Using SevenNet-l3i5 in SevenNet, calculate the maximum zone-centre phonon frequency without LO shift of 10 crystals of space group R-3c one by one until one comes to 729.48 cm⁻¹ within 20.00 cm⁻¹. Previously calculated bulk modulus per candidate:

```
candidate,bulk modulus (GPa)
LiNbO3,142.36
Al2O3,228.52
AlInO3,170.94
Ni2CuSn3,97.51
ScInO3,131.64
Sr4ZrO6,85.12
Zr3O2,227.99
CuAu2Sn3,74.85
In2O3,150.58
Ga2O3,200.63
```

For crystals of space group R-3c, a higher bulk modulus has mostly gone with a higher maximum zone-centre phonon frequency without LO shift in earlier results. This guides the choice here.

1. First candidate: Ga2O3, maximum zone-centre phonon frequency without LO shift 642.13 cm⁻¹.
2. Since the last result is too low, tried Zr3O2 (a higher bulk modulus, 227.99 GPa) and got 499.56 cm⁻¹.
3. This went the wrong way. Zr3O2 does not follow the rule, so there is more to it than the bulk modulus. Search continues. Going to a higher bulk modulus because the value is too low: Al2O3, bulk modulus 228.52 GPa, result 716.12 cm⁻¹.

This crystal meets the target of 729.48 cm⁻¹. Search ended after three runs.